The question is which of 12 crystals of space group I4/mmm that contain sulfur has a Young's modulus of 49.51 GPa, within 1.00 GPa. The Young's modulus is calculated with PET-MAD-S 1.6 in UPET 0.3.1, one candidate at a time. Values of the formation energy from earlier calculations are available for all candidates and are given in the table.

| candidate | formation energy (eV/atom) |
|---|---|
| Sn3Te2S | −0.28 |
| Pb8Te4Se3S | −0.56 |
| Mg5Te4S | −1.09 |
| Cd4PbS5 | −0.71 |
| Ta2S5 | −0.62 |
| Pb3Te2S | −0.54 |
| Zn3Te2S | −0.37 |
| Pb5Te4S | −0.53 |
| Mg4PbS5 | −1.41 |
| Sr3Sc2S6 | −2.28 |
| Hg5Te4S | −0.05 |
| Sn5Te4S | −0.28 |

For crystals of space group I4/mmm that contain sulfur, earlier calculations indicate that the Young's modulus is mostly lower where the formation energy is higher. The search made use of this.

The first candidate is Cd4PbS5, whose Young's modulus comes out as 85.19 GPa.

Too high a value calls for a higher formation energy, so Hg5Te4S, with −0.05 eV/atom, follows and gives 49.47 GPa.

Its result meets the target of 49.51 GPa within the tolerance, which identifies it as the crystal sought.